We search 8 crystals of the Cu3Au type that contain gold for a Young's modulus of 65.8 GPa within 2.0 GPa. The Young's modulus of each candidate is calculated separately with PET-MAD-S 1.6 in UPET 0.3.1. The mean nearest-neighbour distance of each candidate is known from earlier calculations. The values are listed below.

| candidate | mean nearest-neighbour distance (Å) |
|---|---|
| AgAu3 | 2.925 |
| Ag3Au | 2.919 |
| Cu3Au | 2.647 |
| AuPt3 | 2.819 |
| Au3Pd | 2.891 |
| AuPd3 | 2.808 |
| Au3Pt | 2.894 |
| AuSn3 | 3.234 |

Earlier results are available for crystals of the Cu3Au type that contain gold. They show that the Young's modulus mostly falls as the mean nearest-neighbour distance rises, so a larger mean nearest-neighbour distance points to a lower Young's modulus. This guides the selection.

The first calculation, for AuPt3, gives 118.6 GPa. Since the value is too high, AuSn3 is taken next for its larger mean nearest-neighbour distance of 3.234 Å. The result is 28.0 GPa. The value lies below the target. The next choice is Ag3Au, with a smaller mean nearest-neighbour distance of 2.919 Å. It gives 79.0 GPa. The value lies above the target. The next choice is AgAu3, with a larger mean nearest-neighbour distance of 2.925 Å. It gives 65.6 GPa. This crystal meets the target within the tolerance. The search is complete.